Searching crystals of space group R3m that contain tin for a wanted density

Problem: which of 15 crystals of space group R3m that contain tin has a density of 3.61 g/cm³, to within 0.20 g/cm³? We calculate the density with LDA in GPAW 26.7.0, one candidate at a time.

The mean atomic mass is already known for every candidate and is listed below.

| candidate | mean atomic mass (u) |
|---|---|
| GeSn2C | 80.5 |
| PtSiSnC | 88.5 |
| Si6SnC | 37.4 |
| GeSn3Te4 | 117.4 |
| Si3Sn | 50.7 |
| MgSnSeS | 63.5 |
| SnPbTeSe | 133.1 |
| Si6GeSn | 45.0 |
| Si6SnPb | 61.8 |
| SiSn2Pb | 118.2 |
| SnTe | 123.2 |
| SiGeSn2 | 84.5 |
| Ge3Sn | 84.1 |
| HfSnO3 | 69.0 |
| BeSnAs2 | 69.4 |

For crystals of space group R3m that contain tin, earlier results suggest a simple rule: a higher mean atomic mass usually means a higher density. We let this rule steer the search.

1. Starting with SnPbTeSe, we find a density of 7.70 g/cm³.
2. That is too high, so the next candidate has a lower mean atomic mass: HfSnO3, with 69.0 u. It gives 8.32 g/cm³.
3. The value for HfSnO3 departs from the target, contrary to the guide. The mean atomic mass is evidently not the only thing that matters, so we keep searching. To lower the result, a crystal with a lower mean atomic mass is taken: Si6SnC (37.4 u). Its result is 3.40 g/cm³.
4. From the last two results, a linear estimate gives a mean atomic mass of about 38.7 u. Among the crystals not yet calculated, Si6GeSn is closest with 45.0 u. Its result is 3.48 g/cm³.

So this is the crystal we were looking for.